# Finding the pressure that gives LiAuO (Fddd) a target lattice parameter b

For LiAuO (Fddd), the pressure is changed until the lattice parameter b comes to 7.59 Å, within 0.04 Å. Method: PBE. Program: SIESTA. Runs are available only at 0, 5, 10, 15 and 20 GPa.

Run 1 at 0 GPa gives 8.29 Å. So far the value is too high. The search moves to 5 GPa because pressure usually shortens the lattice parameters. Result: 7.96 Å.

The last two runs, joined by a straight line, point to about 10.6 GPa. The closest available setting is 10 GPa, which gives 7.69 Å. That step was too small. The next run goes further, to 15 GPa. It gives 7.47 Å. Neither 10 GPa nor 15 GPa gives a result within the tolerance, though 7.59 Å lies between the two. The best available is 10 GPa, which gives 7.69 Å. Interpolating linearly gives about 12.3 GPa for the target.

For reference, the table repeats all runs in the order they were carried out.

| pressure (GPa) | b (Å) |
|---|---|
| 0 | 8.29 |
| 5 | 7.96 |
| 10 | 7.69 |
| 15 | 7.47 |